This section searches 10 crystals of space group R-3m for an isotopically pure lattice thermal conductivity at 300 K of 2.5 W/(m K) within 0.6 W/(m K), calculating one candidate at a time with PET-OMAD-S in UPET.

Values of the Debye temperature are available for every candidate from prior calculations. They are given in the table.

```
candidate   elastic Debye temperature (K)
K4ZnP2                                209
NaInS2                                324
NaInSe2                               243
Mg3ZnGe2O8                            671
Zn2GaIn3O8                            449
ScAl2GaN4                             889
YScAl2N4                              768
Mg3ZnSn2O8                            573
Mg3ZnSi2O8                            764
CsScSe2                               246
```

The selection relies on a trend found earlier for crystals of space group R-3m: a higher Debye temperature mostly accompanies a higher isotopically pure lattice thermal conductivity at 300 K.

The search begins with ScAl2GaN4. Its isotopically pure lattice thermal conductivity at 300 K is 10.8 W/(m K).

This is too high, so a crystal with a lower Debye temperature is taken next: Mg3ZnSn2O8, with a Debye temperature of 573 K. It gives 16.8 W/(m K).

Contrary to expectation, the calculation for Mg3ZnSn2O8 moves the result away from the target. The Debye temperature is therefore not decisive by itself. The search is continued. Since the value is too high, the search moves to a lower Debye temperature and takes K4ZnP2 (209 K), which yields 1.0 W/(m K).

Joining the two most recent results by a straight line indicates a Debye temperature of about 244 K. Among those left, NaInSe2 (243 K) lies nearest and gives 1.7 W/(m K).

Too low a result calls for a higher Debye temperature. The candidate CsScSe2, at 246 K, gives 2.4 W/(m K).

With this result the search among the crystals is complete, after five runs.